We search 13 crystals that contain magnesium for a lattice thermal conductivity at 300 K of 10 W/(m K), allowing a deviation of 1 W/(m K). The calculations, one candidate at a time, use PET-MAD-S 1.6 in UPET 0.3.1.

Below you find the mean atomic mass of each candidate, taken as known before the search starts.

```
candidate    structure  mean atomic mass (u)
MgZn3Se4         I-42m                  67.0
MgF2            rutile                  20.8
KMgBi           P4/nmm                  90.8
MgTe       zinc blende                  76.0
Rb2Mg2SbP         P4mm                  62.0
MgZnO2          P4/mmm                  30.4
K2Mg2SbP          P4mm                  46.6
MgCd3Se4         P-43m                  84.7
Mg2SiO4         spinel                  20.1
MgSe          wurtzite                  51.6
MgZnSe2         Pmc2_1                  61.9
MgCdC2O6           R-3                  25.7
Mg3ZnS4          P-43m                  33.3
```

Among crystals that contain magnesium, earlier results show that the lattice thermal conductivity at 300 K is mostly lower when the mean atomic mass is higher, which gives us a sensible order in which to test the candidates.

As a first candidate we take MgCdC2O6, which gives 6 W/(m K). Since we are below the target, the next candidate should have a lower mean atomic mass. We choose Mg2SiO4, whose mean atomic mass is 20.1 u, and get 30 W/(m K). A straight line through the last two results puts the target at a mean atomic mass of about 24.8 u. Of the candidates left, MgF2 is closest, at 20.8 u. It gives 22 W/(m K). The results collected so far, read together with the rule behind the search, place the mean atomic mass of the wanted crystal between 20.8 u and 25.7 u. Since no candidate that remains untried has a mean atomic mass in that interval, the search stops here. The nearest value came from MgCdC2O6, which gave 6 W/(m K).